You wanted to know what thickness of a film with (001) faces brings the electron affinity of SiO2 (P4_12_12) to 4.625 eV, give or take 0.010 eV. I ran RPBE calculations in Quantum ESPRESSO 7.5 to find out. For the geometries, I used structures that had been relaxed with PBE beforehand. The calculations can only be run at 5.3, 7.1, 8.9 and 10.7 Å.

Starting at 8.9 Å, I obtained 4.434 eV. Too low, then, though from one point there's no telling which way to go. I therefore did a second run at 5.3 Å, which came out at 4.620 eV. That falls within the tolerance, so no further runs were needed.